Among 10 crystals of space group Pm, one with a formation energy of −0.347 eV/atom, within 0.020 eV/atom, was sought. The formation energy was calculated for one candidate at a time with UPET at the PET-OMat-S level.

The candidates are listed below together with their mean nearest-neighbour distance, taken from earlier calculations.

```
candidate     mean nearest-neighbour distance (Å)
Ti2V2Si3Sn                                  2.501
Co3Mo3Si2Ge2                                2.334
AlGa5As5P                                   2.455
Al3In5Sb6As2                                2.680
Nb2AlCoS2                                   2.352
AlIn7Sb2P6                                  2.565
Pd3PtSi3Ge                                  2.457
GaAl3N4                                     1.908
PtRu3Si3Ge                                  2.445
Co9CuAg2                                    2.451
```

Earlier results for crystals of space group Pm show that those with a larger mean nearest-neighbour distance mostly have a higher formation energy. This is used to guide the choice of candidates.

The calculations began with Pd3PtSi3Ge, whose formation energy came out as −0.528 eV/atom. The value falls short of the target. Accordingly, AlIn7Sb2P6, whose mean nearest-neighbour distance is larger at 2.565 Å, was calculated next and yielded −0.190 eV/atom. Drawing a straight line through the previous two results pointed to a mean nearest-neighbour distance of about 2.515 Å. Among those left, Ti2V2Si3Sn (2.501 Å) was closest. Its result was −0.358 eV/atom. The target of −0.347 eV/atom is thus met within the tolerance, and the search is concluded after three runs.